### A crystal with a chosen effective hole mass among crystals of three elements

Candidates from a set of 11 crystals of three elements are calculated one at a time with rSCAN in VASP 6.6.1, until one shows an effective hole mass of 0.960 mₑ within 0.060 mₑ. We use crystal structures that were previously relaxed with rev-vdW-DF2. The table below lists the band gap of each candidate from earlier calculations.

| candidate | band gap (eV) |
|---|---|
| Ge4Se3S (Pm) | 0.93 |
| MgSn5O6 (P4mm) | 0.76 |
| MoTeSe (P6_3mc) | 0.76 |
| AlBP2 (Pmm2) | 0.69 |
| GeBi2Te4 (R3m) | 0.37 |
| MgSn7O8 (R3m) | 0.81 |
| Pb2SeS (Amm2) | 1.06 |
| Sn3SeS2 (C2/m) | 0.33 |
| AlBN2 (Pmm2) | 3.14 |
| GeSn7O8 (Cm) | 1.56 |
| AlBAs2 (Pmm2) | 0.59 |

We rely on earlier results for crystals of three elements, in which a larger band gap mostly accompanies a larger effective hole mass, to select among the candidates. The search begins with GeBi2Te4, which yields 0.390 mₑ. The value falls short of the target, and we choose Ge4Se3S, whose band gap is larger at 0.93 eV. It gives 0.496 mₑ. This is too low, so we turn to a crystal with a larger band gap: GeSn7O8, with 1.56 eV, gives 0.989 mₑ. The result identifies this crystal as the one sought.